**Determination of the biaxial strain in the (001) plane at which Na2Se (antifluorite) attains a target density**

For Na2Se (antifluorite), the biaxial strain in the (001) plane giving a density of 2.65 g/cm³, with a tolerance of 0.01 g/cm³, was searched for. The calculations were carried out at the PBEsol level using VASP. For this search, computations are limited to the settings 0, +1, +2 and +3 %.

Initially, 0 % was used, and 2.68 g/cm³ was obtained.

So far the result is too high. It is known that stretching a crystal usually lowers its density. Accordingly, +1 % is chosen as the next setting, and 2.65 g/cm³ is obtained.

The tolerance is met, and the search is concluded with two runs in total.